### Finding the share of Zn replaced by Cd that gives MgZn2TeSe2 (Cmc2_1) a set lattice parameter a

The share of Zn replaced by Cd is sought at which the lattice parameter a of MgZn2TeSe2 (Cmc2_1) comes to 4.4019 Å (tolerance 0.0100 Å). Method: r2SCAN in VASP. The calculations can be run at 0, 25, 50, 75 and 100 % and at no other setting.

First, at 0 %, the result is 4.1768 Å. Since the first run, at an end setting, already gave a value that is too low, only one side is left. Next: 25 %, giving 4.2161 Å. The trend is right but too small, so 50 % follows and gives 4.2920 Å. A linear estimate puts the target at about 86 %, so 75 % is next and gives 4.3445 Å. Going on in the same direction, the run at 100 % gives 4.3983 Å. The target of 4.4019 Å is met within the tolerance, and the search stops here.